Target: a distance to the site's neighbours of 2.427 Å (tolerance 0.004 Å) for GaSe (sheet), adjusted through the share of Se replaced by As. Method: PBE, GPAW. Within this data set, the setting takes the values 0, 5.56, 12.5 and 25 % only.

The initial calculation at 5.56 % yields 2.444 Å. The value is too high. To determine the direction of change, a second run at 12.5 % was made, which gives 2.439 Å.

The last two results, connected by a straight line, meet the target at about 29.2 %. At 25 %, the closest available setting, the result is 2.426 Å. This value lies within the tolerance of the target, and the search stops here.